Finding the biaxial strain in the (110) plane at which TiO2 (P4_2/mnm) reaches a target strain normal to the plane

The strain normal to the plane of TiO2 (P4_2/mnm) depends on the biaxial strain in the (110) plane. Using PET-MAD-S 1.6 in UPET, we search for the setting that brings it to −0.45 %, within 0.10 %. Each run must use one of the following settings: -3, -1.5, +1.5 and +3 %.

Starting at +3 %, the value comes out as −0.96 %. Because the current value is too low and a crystal that is stretched in a plane usually gets thinner across it, the setting is moved accordingly. The run at +1.5 % gives −0.49 %. This result lies within the tolerance of the target, and the search ends here.